Question: which of 11 crystals that contain germanium has a formation energy of -2.5503 eV/atom, within 0.0700 eV/atom? The formation energy is calculated for one candidate at a time with PBEsol in CP2K. Volume per atom of each candidate, from earlier calculations:

```
candidate         volume per atom (Å³)
Au2GeS3 (Imm2)                    21.6
Si3Ge3N8 (C2)                     10.6
Ru2MoSi4Ge2 (Cm)                  14.3
Ni3RuSi3Ge (R3)                   12.0
Li2GeTeO6 (R3)                    10.8
GeSn (wurtzite)                   29.9
NaLiGeTeO6 (R3)                   12.1
GeSn (C2/m)                       23.9
TaGe (rock salt)                  17.8
Mg2TiGeO6 (R3)                    10.2
Ge5Pb3 (Cm)                       28.5
```

Guide for the search: in crystals that contain germanium, earlier results pair a larger volume per atom mostly with a higher formation energy.

1. First candidate: Si3Ge3N8, with a formation energy of -0.5773 eV/atom.
2. Since the value is above the target, Mg2TiGeO6 follows, with its smaller volume per atom of 10.2 Å³. It gives -2.5589 eV/atom.

The target was -2.5503 eV/atom, and this crystal meets it. Search stopped after two runs.